### Ionisation energy among films with (11-20) faces

The task is to find a crystal with an ionisation energy of 5.31 eV, within 0.10 eV, among 16 films with (11-20) faces. The ionisation energy of each candidate is computed separately with PBEsol in GPAW.

From earlier calculations, the candidates have the following band gap:

| candidate | crystal structure | film | band gap (eV) |
|---|---|---|---|
| Ga2PN(11-20) | P3m1 | 3.5 Å | 2.28 |
| ZnCdSeS(11-20) | P3m1 | 8.0 Å | 1.86 |
| AlGaInSb3(11-20) | P3m1 | 4.4 Å | 1.15 |
| Mg3Se2S(11-20) | P3m1 | 4.1 Å | 2.79 |
| Cs2SnF6(11-20) | P-3m1 | 9.4 Å | 5.22 |
| GaAlSb2(11-20) | R3m | 10.9 Å | 0.45 |
| Cs2TiBr3Cl3(11-20) | R3m | 14.8 Å | 1.70 |
| Zn4Te2SeS(11-20) | P3m1 | 4.1 Å | 2.83 |
| GeSn2Te2S(11-20) | P3m1 | 4.2 Å | 0.99 |
| Mg3ZnS4(11-20) | P-6m2 | 4.2 Å | 2.65 |
| Al2AsP(11-20) | R3m | 17.7 Å | 0.90 |
| MgCdS2(11-20) | – | 8 Å, S at the surface | 2.37 |
| InAuTe2(11-20) | R3m | 4.5 Å | 1.36 |
| TiZnO3(11-20) | R-3 | 10.1 Å | 2.57 |
| CdPbSe2(11-20) | R-3m | 6.2 Å | 0.22 |
| Si3Sn(11-20) | R3m | 8.1 Å, H-capped | 1.08 |

The choice is guided by a trend seen in earlier results for films with (11-20) faces: a larger band gap mostly comes with a higher ionisation energy. The first run concerns GaAlSb2(11-20) and gives 4.70 eV. The result falls short of the target. We therefore choose AlGaInSb3(11-20), whose band gap is larger (1.15 eV), and obtain 4.97 eV. Drawing a straight line through the last two points gives a target band gap of about 2.03 eV. The candidate closest to this is ZnCdSeS(11-20), with 1.86 eV. It yields 5.89 eV. The line through the two most recent results reaches the target near a band gap of 1.41 eV. We take InAuTe2(11-20) (1.36 eV) and obtain 5.34 eV. The result meets the target of 5.31 eV, so this is the crystal that was looked for.